### Determination of the thickness of a hydrogen-capped film with (100) faces at which Ge (P4_32_12) attains a target ionisation energy

Calculations with rMS-RPBEl in VASP were used to establish the thickness of a hydrogen-capped film with (100) faces at which Ge (P4_32_12) attained an ionisation energy of 4.89 eV, with a tolerance of 0.02 eV. Prior to these calculations, the structures were relaxed with r2SCAN. The grid of settings comprised 5.9, 8.9, 11.9 and 14.8 Å only.

A first calculation was made at 14.8 Å and gave 4.79 eV. A value that was too low came from the first run, which used an extreme setting. The remaining settings all lay on one side, so 8.9 Å was taken next, with a result of 4.89 eV. This agreed with the target of 4.89 eV within the tolerance, and no more runs were needed after two runs.